For YAl3N4 (Cm), I searched for the share of N replaced by P that gives a formation energy of -0.956 eV/atom within 0.030 eV/atom, using calculations with PBEsol in VASP 6.6.1. My calculations are limited to the settings 0, 25, 50, 75 and 100 %.

For a starting point I chose 75 %. This gave -0.866 eV/atom. With the value too high and only one point so far, I needed a second run to see the trend. At 50 % I got -0.937 eV/atom. So the answer is 50 %, where the value is -0.937 eV/atom. This took two runs.